For AlGa5As4P2 (Pmm2), we vary the shear strain between [010] and [001] and calculate the mean nearest-neighbour distance with PBEsol in VASP until it meets 2.397 Å, within 0.001 Å. Only the settings 0, +1.8, +3.6 and +5.4 % are available for runs.

The search begins at 0 %, with a result of 2.410 Å. An extreme setting gives the first value, and that value is too high. The search therefore continues on the one remaining side with +3.6 %, which returns 2.397 Å. The target of 2.397 Å is met within the tolerance, so no further run is needed.